The question was what biaxial strain in the plane normal to [001] brings the volume per atom of MgO (rock salt) to 9.89 Å³, give or take 0.03 Å³. I searched for the answer with PBE in the unnamed code. Of all the settings, only -2.5, 0, +2 and +2.5 % are open to me for runs.

My first run, at 0 %, gave 9.62 Å³. The value so far was too low. Since stretching a crystal usually gives it more volume, I knew which side to go to, and the next run at +2.5 % gave 9.95 Å³. A linear estimate from the two latest runs gives about +2.05 %. The nearest available setting is +2 %, and there the result was 9.88 Å³. This is close enough to 9.89 Å³, and the search ended with that run.